# Dependence of the minimum direct gap of Sn2OF2 (C2/m) on biaxial strain in the (001) plane

The biaxial strain in the (001) plane required for Sn2OF2 (C2/m) to have a minimum direct gap of 2.47 eV, within a tolerance of 0.01 eV, is found through a series of LDA calculations in GPAW. A relaxation with rev-vdW-DF2 preceded these calculations and supplied the crystal structures. Calculations are available only at the settings -1, -0.5, 0, +0.5 and +1 %.

Starting at +1 %, the calculation returns 2.55 eV. The value from the first run, made at the end of the available range, is too high. The search accordingly moves to the settings that remain on one side, beginning with 0 %, which gives 2.47 eV. This value lies within the tolerance of the target, so the search stops here.